## Screening crystals that contain scandium for a specified formation energy

Out of 13 crystals that contain scandium, I looked for one with a formation energy of -3.17 eV/atom, within 0.10 eV/atom. Each candidate was calculated in turn using PBE in VASP.

The following table shows the volume per atom of each candidate, which was obtained in earlier calculations.

```
candidate             volume per atom (Å³)
Sc4Mn3Fe5 (P6_3/mmc)                 13.96
Sc2Cr4Si5 (Ibam)                     13.56
Sc2MnRh5C2 (P4/mbm)                  13.23
ScAl2Sb3 (P-6m2)                     24.55
Sc3In2N5 (R-3m)                      12.13
ScTaRu2Si2 (Pmn2_1)                  15.37
ScMnCr (Amm2)                        14.38
Sc2InNi2 (P4/mbm)                    17.28
ScAlO3 (R3c)                         10.04
ScTa2GaO8 (Imm2)                     11.72
ScNb (R-3m)                          20.43
Sc4AlGaN6 (Pmmm)                     10.82
ScAl2P3 (P-6m2)                      17.14
```

For crystals that contain scandium, earlier results suggest that a larger volume per atom usually goes with a higher formation energy. This trend helped to decide which candidate to try next. The calculation for Sc3In2N5, the first candidate, gives -0.99 eV/atom. Since the result is too high, I moved to ScAlO3, whose volume per atom is smaller at 10.04 Å³, and this gives -3.23 eV/atom. This is within the tolerance, so this crystal is the one that was being looked for.